## Adjustment of the strain along [1-100] under uniaxial stress to reach a chosen minimum direct gap for ScAlO3 (R3c)

For ScAlO3 (R3c), we look for the strain along [1-100] under uniaxial stress giving a minimum direct gap of 5.366 eV, accepting results within 0.005 eV. The calculations use SCAN in VASP. Before these calculations, all structures had been relaxed with r2SCAN. Calculations can be carried out only at -1, 0, +1 and +2 %, so any answer is restricted to these settings.

Starting at 0 % gives a value of 5.400 eV.

The result exceeds the target. To establish the direction, a further run is made at +1 %, returning 5.366 eV.

As this falls within the tolerance, the search is complete after two runs.